Here we look for a crystal among 8 crystals of three elements with an elastic constant C44 of 34.54 GPa, within 3.00 GPa, calculating the elastic constant C44 with PET-OMAD-S in UPET 0.3.1 candidate by candidate. From earlier calculations, the candidates have the following values of volume per atom.

| candidate | structure | volume per atom (Å³) |
|---|---|---|
| AgGeAs | P4_2/mmc | 21.971 |
| Al2CdPt | P-3m1 | 20.545 |
| Si2Ge3C | P3m1 | 17.940 |
| Ti3AlN4 | P3m1 | 11.505 |
| InAg2Au | P-3m1 | 18.133 |
| GeSn4C | P3m1 | 25.680 |
| Ge2SnPb | R3m | 30.101 |
| ZrTa2C3 | I4/mmm | 11.437 |

As a guide, earlier results show that crystals of three elements with a larger volume per atom mostly have a lower elastic constant C44.

First up is AgGeAs, with a result of 3.93 GPa.

The value falls short, so the search turns to Si2Ge3C, whose volume per atom is smaller at 17.940 Å³. Its result is 47.57 GPa.

A linear estimate based on the last two results gives a volume per atom of about 19.144 Å³. Since InAg2Au is nearest among those left, at 18.133 Å³, it is calculated next and gives 43.77 GPa.

That is above the target. Next comes Al2CdPt, with a larger volume per atom of 20.545 Å³, and it gives 5.61 GPa.

After four runs, the search ends without a match. The results so far and the rule that guided the search point to a volume per atom between 18.133 Å³ and 20.545 Å³, but none of the untried candidates falls in that range. The closest result was that of InAg2Au, at 43.77 GPa.